**Locating a desired band gap among crystals that contain zirconium**

This section looks among 11 crystals that contain zirconium for one whose band gap lies within 0.10 eV of 1.86 eV. Each candidate was calculated in turn with TPSS in VASP 6.6.1.

The mean nearest-neighbour distance of each candidate is known from earlier calculations and is listed in the following table.

```json
[
  {"candidate": "ZrHfN2F2", "structure": "P-4m2", "mean nearest-neighbour distance (Å)": 2.228},
  {"candidate": "ZrIn2PbO6", "structure": "R32", "mean nearest-neighbour distance (Å)": 2.101},
  {"candidate": "BaSrZrTiO6", "structure": "Pmm2", "mean nearest-neighbour distance (Å)": 2.134},
  {"candidate": "ZrHf3N2", "structure": "Amm2", "mean nearest-neighbour distance (Å)": 2.231},
  {"candidate": "ZrN", "structure": "NiAs type", "mean nearest-neighbour distance (Å)": 2.297},
  {"candidate": "Zr2Cd", "structure": "I4/mmm", "mean nearest-neighbour distance (Å)": 3.069},
  {"candidate": "ZrN", "structure": "rock salt", "mean nearest-neighbour distance (Å)": 2.296},
  {"candidate": "PbZrO3", "structure": "cubic perovskite", "mean nearest-neighbour distance (Å)": 2.254},
  {"candidate": "ZrTiN2", "structure": "P-6m2", "mean nearest-neighbour distance (Å)": 2.197},
  {"candidate": "Ba2ZrPbO6", "structure": "Fm-3m", "mean nearest-neighbour distance (Å)": 2.280},
  {"candidate": "Ba2ZrTiO6", "structure": "Fm-3m", "mean nearest-neighbour distance (Å)": 2.188}
]
```

Earlier results for crystals that contain zirconium show that those with a larger mean nearest-neighbour distance mostly have a smaller band gap, and I used this to guide the choice. A first calculation for Zr2Cd gave 0.00 eV. The value was too low. ZrN (NiAs type) has a smaller mean nearest-neighbour distance (2.297 Å) and gave 0.00 eV. With the result too low, a smaller mean nearest-neighbour distance was called for, and ZrIn2PbO6 (2.101 Å) came next, giving 1.90 eV. Its value matches the target of 1.86 eV within the tolerance, so this is the crystal I was looking for.